# Finding the strain along [010] under uniaxial stress at which TiNbV2O8 (P2/m) reaches the wanted maximum atomic spin moment

This report tracks a search for the strain along [010] under uniaxial stress that brings the maximum atomic spin moment of TiNbV2O8 (P2/m) to 1.269 μB within 0.006 μB, using PBEsol in VASP. Runs are possible only at -2, -1, 0, +1 and +2 %.

At -2 %, the first run gives 1.154 μB.

Result of the first run: too low, at the end of the range of settings. The search therefore continues on the one remaining side, with 0 %, which gives 1.230 μB.

By a straight line through the last two points, the target lies near +1.0 %. At +1 %, the closest available, the result is 1.257 μB.

The change went the right way but not far enough. Moving on to +2 % gives 1.285 μB.

The search ends without a match. Between the neighbouring settings +1 % and +2 % the result crosses 1.269 μB, but neither falls within tolerance. +1 % comes closest, with 1.257 μB, and a straight line between the two gives about +1.4 %.